At which biaxial strain in the (0001) plane does AlInO3 (R3m) attain a density of 5.77 g/cm³, within 0.02 g/cm³? PBE calculations in VASP 6.6.1 address this. Runs are available at -2.4, -1.2, 0, +1.2 and +2.4 % and at no intermediate values.

Initially, at +2.4 %, the value is 5.46 g/cm³. Physical reasoning sets the next step: stretching a crystal usually lowers its density. As the value is too low, the search continues at +1.2 % and obtains 5.53 g/cm³. The linear estimate from the last two runs is about −2.9 %. At −2.4 %, nearest to it, the result is 5.78 g/cm³. The result agrees with the target of 5.77 g/cm³ within the tolerance, and the search is complete.